The search determines the pressure at which the mean nearest-neighbour distance of Y2TaN3O (Immm) reaches 2.044 Å to within 0.002 Å, using vdW-DF3-opt1 calculations in Quantum ESPRESSO. Results are available solely for 0, 5, 10 and 15 GPa.

A first calculation at 0 GPa yields 2.059 Å. The result is too high, and because pressure usually brings the atoms closer together, the correction points toward 5 GPa. The run there gives 2.045 Å. This is within the tolerance of the target, and the search ends.